We search 13 crystals that contain lithium for a longitudinal speed of sound of 6.736 km/s, within 0.100 km/s, calculating one candidate after another with r2SCAN as implemented in the unnamed code.

We already know the mean atomic mass of each candidate, collected in the table below.

```
candidate,mean atomic mass (u)
Li8SnO6 (P6_3cm),18.01
Li5HfAs2N (P4/mmm),41.89
LiPt5 (P6/mmm),163.72
LiAlO2 (P4_12_12),16.48
LiCo2Sn (Heusler),60.88
LiAgGe (P6_3/mmc),62.48
NaLiTe (P4/nmm),52.51
Li2MgBi (P4/mmm),61.79
LiHf2 (I4/mmm),121.31
LiAlSi (P4/nmm),20.67
LiGa2 (fluorite),48.80
Li2MgHg (P4/mmm),59.69
Li6AsPO8 (Pm),17.22
```

Earlier work on crystals that contain lithium suggests a helpful rule for them: where the mean atomic mass is higher, the longitudinal speed of sound is mostly lower. This guides the choice.

Our first calculation, for LiPt5, yields 4.214 km/s.

Too low, so a lower mean atomic mass is called for. The next choice is LiHf2, at 121.31 u, and it yields 3.016 km/s.

Here the trend fails: LiHf2 lands further from the target, so factors other than the mean atomic mass must play a part. The search goes on. Since the result is below the target, the next candidate should have a lower mean atomic mass. We pick LiAlSi (20.67 u), which gives 6.526 km/s.

The last result is too low, which points to a crystal with a lower mean atomic mass. For Li6AsPO8, with 17.22 u, we get 6.775 km/s.

It therefore matches the target of 6.736 km/s, and the search is complete.